# Candidates among crystals that contain selenium with a prescribed Young's modulus

Sought: a crystal among 12 crystals that contain selenium whose Young's modulus is 81 GPa, within 1 GPa. The Young's modulus is obtained with PET-OMat-S+D3(BJ) in UPET, for one candidate at a time.

Earlier calculations provide the volume per atom of every candidate. The values are shown below.

| candidate | structure | volume per atom (Å³) |
|---|---|---|
| Mo4Te4Se3S | P3m1 | 21.6 |
| Al2In4Se3S3 | Cm | 23.7 |
| Bi3Sb3Te3Se4S2 | P1 | 28.5 |
| Sn4Se3S5 | Cm | 23.9 |
| Zn3Cd8HgSe10S2 | P1 | 26.6 |
| GaInSe2 | C2/m | 25.2 |
| Cd2HgSe3 | P3m1 | 29.0 |
| MgZn3Hg2Se6 | P31m | 25.3 |
| Bi4TeSe2S3 | Cm | 27.8 |
| In8Te3Se3S2 | P3m1 | 30.8 |
| Al2In2Se3S | P3m1 | 25.7 |
| Cd4TeSeS2 | I-4 | 28.2 |

A trend known from earlier results for crystals that contain selenium was used: a larger volume per atom mostly goes with a lower Young's modulus.

For the first candidate, Sn4Se3S5, a value of 51 GPa is found. The last value lies below the target. Moving to a smaller volume per atom, Mo4Te4Se3S (21.6 Å³) is calculated, and 81 GPa is obtained. The target of 81 GPa is matched within the tolerance by this crystal, and the search was closed after two runs.